For Hf2Pd (I4/mmm) we ask which biaxial strain in the (001) plane gives a density of 13.35 g/cm³ within 0.01 g/cm³. The answer comes from a series of r2SCAN calculations carried out in the unnamed code. Our choice is restricted to -1, -0.5, 0, +0.5 and +1 %, because these are the only settings at which a run can be done.

We begin with 0 %, which gives 13.31 g/cm³.
The current value is too low, and since stretching a crystal usually lowers its density, we choose -1 % for the next run. It yields 13.38 g/cm³.
Drawing a straight line through the last two points, we expect the target at about -0.57 %. At -0.5 %, the nearest setting we can use, the result is 13.35 g/cm³.
This is close enough to 13.35 g/cm³, so the search is complete after three runs.